Finding the share of Te replaced by Se that gives Bi2Te3 (R3m) its wanted density

Calculations with rVV10 in Quantum ESPRESSO tell us at which share of Te replaced by Se the density of Bi2Te3 (R3m) equals 7.194 g/cm³ within 0.004 g/cm³. The available runs use 0, 33.3, 66.7, 83.3 and 100 %, and nothing lies in between.

Starting at 66.7 %, we find 7.228 g/cm³. The result lies above the target, and one run leaves the direction open. We therefore calculate at 83.3 % and find 7.205 g/cm³. The value moves toward the target without reaching it. A run further on, at 100 %, returns 7.196 g/cm³. The search ends here, since the result matches 7.194 g/cm³ within the tolerance.